This memo covers a search through 11 crystals of space group C222 for a minimum direct gap of 3.3 eV, with a tolerance of 0.2 eV. I run PBE calculations in Quantum ESPRESSO 7.5 on one candidate at a time. The table below lists the mean nearest-neighbour distance of each candidate from earlier calculations.

```
candidate    mean nearest-neighbour distance (Å)
HfSi2O6                                   1.6650
ZrHf2TiS8                                 2.4770
Si2SnO6                                   1.6613
Zn3SeS2                                   2.4171
Al4Ga2As4PN                               2.2603
Zr2HfTiO8                                 2.0206
GeC2O6                                    1.4304
HfTi3O8                                   1.9536
Ti2SnO6                                   1.8304
SnC2O6                                    1.4504
TiSi2O6                                   1.6500
```

Earlier results for crystals of space group C222 show that those with a larger mean nearest-neighbour distance mostly have a smaller minimum direct gap. This relation guides the choice among the candidates. I began with GeC2O6. Its minimum direct gap comes out as 4.1 eV. The value lies above the target, which points to a larger mean nearest-neighbour distance. The next candidate is Si2SnO6, with 1.6613 Å, and it yields 3.2 eV. That matches the target of 3.3 eV, and the search ends after two runs.